We want to know at what biaxial strain in the (001) plane the strain normal to the plane of Ti2Al2RhRu3 (P4/mmm) comes to -0.67 %, give or take 0.10 %. To find out, we run PET-OMAD-S in UPET 0.3.1. Calculations are limited to this set: -2, -1, +1 and +2 %.

At +2 %, our first calculation gives -1.30 %. It helps to remember that a crystal that is stretched in a plane usually gets thinner across it. Our value is too low, so -1 % is the next setting on the right side, and it gives 0.76 %. Fitting a straight line to the last two points gives about +1.1 %. The closest setting we can use is +1 %, with a result of -0.68 %. This is within the tolerance of the target, so the search stops here.